NaMoSO (R3m): setting the density by biaxial strain in the (0001) plane

This section looks for the biaxial strain in the (0001) plane that brings the density of NaMoSO (R3m) to 5.15 g/cm³ within 0.01 g/cm³. Each run is an r2SCAN calculation in the unnamed plane-wave code. The settings we are able to run are -1, 0, +1 and +2 %, and no others.

The first run, at 0 %, gives 5.08 g/cm³. The result so far is too low. Since stretching a crystal usually lowers its density, the next run uses -1 %, which gives 5.15 g/cm³. This is within the tolerance of the target, so the search stops here.